Which biaxial strain in its plane gives InS (single layer) a mean nearest-neighbour distance of 2.528 Å, within 0.003 Å? Runs with PBEsol in GPAW are carried out until this is settled. Each run must use one of the following settings: 0, +1.5, +3 and +6 %.

Starting at 0 %, the value comes out as 2.514 Å.

The value obtained so far is too low. Since stretching a crystal usually moves its atoms apart, the next run uses +1.5 %, which gives 2.527 Å.

This result lies within the tolerance of the target, and the search ends here.